A bulk modulus of 73.00 GPa, within 4.00 GPa, was sought among 11 crystals that contain silver by calculating one candidate at a time with PET-OMat-S in UPET. Values of the formation energy, obtained in earlier calculations, are available for all candidates and are listed below.

```
candidate          formation energy (eV/atom)
TbGaAg2 (Heusler)                       -0.32
NiCuAgSn (Pmmm)                          0.01
AgAu2Pd2Pt (Amm2)                       -0.05
AgMo (P2_1/m)                            0.40
CdAg2SiTe4 (Aem2)                       -0.13
AgSn3 (P-6m2)                            0.05
Co3Ag (Pmmn)                             0.31
Sc2AlAg5 (R-3m)                         -0.26
NaAg3Cl4 (P-43m)                        -0.92
Cu5AgSn2 (Pmm2)                          0.02
Ca3AgAu2Sb2P (Pm)                       -0.74
```

The selection was guided by earlier results for crystals that contain silver, in which a higher formation energy is mostly accompanied by a higher bulk modulus.

The calculation for Sc2AlAg5, taken first, gave 88.74 GPa.

A crystal with a lower formation energy was needed after this high value, and TbGaAg2, at -0.32 eV/atom, was calculated, giving 75.21 GPa.

The result matches the target of 73.00 GPa, and the search among the crystals was ended.